Goal: among 10 crystals that contain sulfur, one with a maximum zone-centre phonon frequency without LO shift of 583.85 cm⁻¹, within 10.00 cm⁻¹. Candidates run one by one with PBE in VASP 6.6.1.

From earlier calculations, the candidates have the following volumes per atom.

| candidate | structure | volume per atom (Å³) |
|---|---|---|
| ZnHgS2 | R3m | 23.418 |
| SnPbSO2 | P4/mmm | 17.597 |
| KNa2PS4 | I-42m | 25.798 |
| K2BaS2 | P-3m1 | 33.349 |
| ZnHg2S3 | P3m1 | 24.619 |
| ZnAl2S4 | spinel | 18.318 |
| Al2SeS | Pmn2_1 | 25.384 |
| Cd4Te2SeS | Pm | 31.959 |
| Zn4SeS3 | R3m | 21.014 |
| LiAuS | Fddd | 19.408 |

The choice is guided by earlier results for crystals that contain sulfur: where the volume per atom is larger, the maximum zone-centre phonon frequency without LO shift is mostly lower.

Start with Cd4Te2SeS. Its maximum zone-centre phonon frequency without LO shift is 242.47 cm⁻¹. The value lies below the target, and a candidate with a smaller volume per atom is taken: SnPbSO2 (17.597 Å³), which gives 586.99 cm⁻¹. 586.99 cm⁻¹ for SnPbSO2 meets the target of 583.85 cm⁻¹, after two runs.